A series of PBEsol calculations with Quantum ESPRESSO was used to identify the share of P replaced by N at which the volume per atom of GaP (zinc blende) comes to 20.305 Å³, within 0.400 Å³. Calculations are available only at the following settings: 0, 25, 50, 75 and 100 %.

The first setting, 25 %, gives a value of 17.623 Å³.

This is too low, and since the direction of change is not yet known, a second run was made at 0 %. It gives 20.111 Å³.

With the target of 20.305 Å³ reproduced within the tolerance, the search is complete.